I am searching 10 films that contain tantalum for an ionisation energy of 4.807 eV, within 0.080 eV, calculating one candidate at a time with PBE in GPAW. Listing the band gap of each candidate, taken from calculations done before:

<table>
<tr><th>candidate</th><th>crystal structure</th><th>film</th><th>band gap (eV)</th></tr>
<tr><td>YTaO4(100)</td><td>I-4m2</td><td>6.0 Å</td><td>1.7</td></tr>
<tr><td>TaVO5(010)</td><td>P2_1/m</td><td>7.5 Å</td><td>1.7</td></tr>
<tr><td>Ta2O5(110)</td><td>Cmmm</td><td>3.7 Å</td><td>2.8</td></tr>
<tr><td>TaAlO4(001)</td><td>C2/m</td><td>12.4 Å</td><td>3.9</td></tr>
<tr><td>ScTaO4(001)</td><td>P2/c</td><td>7.7 Å</td><td>3.0</td></tr>
<tr><td>LiTaO3(11-20)</td><td>R3c</td><td>10.4 Å</td><td>3.3</td></tr>
<tr><td>MgTa2O6(001)</td><td>P4_2/mnm</td><td>9.3 Å</td><td>2.6</td></tr>
<tr><td>TaIrSi2(100)</td><td>Pmn2_1</td><td>4.1 Å</td><td>0.2</td></tr>
<tr><td>TaTlS3(010)</td><td>Pnma</td><td>3.5 Å</td><td>1.3</td></tr>
<tr><td>CaTa2O6(100)</td><td>P4_2/mnm</td><td>4.9 Å</td><td>3.4</td></tr>
</table>

From what I have seen before for films that contain tantalum, the band gap and the ionisation energy tend to rise together. I pick candidates on that basis.

For TaVO5(010), the first candidate, the result is 6.659 eV.

Too high. I moved to TaIrSi2(100), whose band gap is smaller (0.2 eV), and got 4.764 eV.

Close enough to 4.807 eV. This is the one.